Which of 9 crystals that contain germanium has a Debye temperature of 450.3 K, within a tolerance of 9.0 K? To answer this, the Debye temperature is computed for each candidate in turn with PET-OMAD-S in UPET. Earlier calculations provide the volume per atom of each candidate, as listed in the following table.

| candidate | volume per atom (Å³) |
|---|---|
| Mg4GePb (P4/mmm) | 23.9 |
| Zr2WMoSi4Ge4 (Pmm2) | 15.4 |
| TaNbSiGe (Pmm2) | 16.1 |
| Cd4Ge4As3P5 (Cm) | 23.8 |
| Ge11C3 (Cm) | 17.4 |
| Ge3C (Pmn2_1) | 16.8 |
| WMoSi3Ge (Amm2) | 13.7 |
| Si3Ge5Sn2 (R3m) | 24.0 |
| CsGeCl3 (R3m) | 29.8 |

Earlier results for crystals that contain germanium show that those with a larger volume per atom mostly have a lower Debye temperature, and this tendency guides the choice of candidates. The first calculation concerns Si3Ge5Sn2 and yields a Debye temperature of 292.1 K. This result is too low, so a crystal with a smaller volume per atom is taken next: Ge11C3, whose volume per atom is 17.4 Å³. It gives 405.0 K. The last two results, taken along a straight line, suggest a volume per atom near 14.8 Å³. Among those not yet calculated, Zr2WMoSi4Ge4 comes closest at 15.4 Å³. Its result is 452.5 K. This crystal is therefore the one sought, and the search concludes.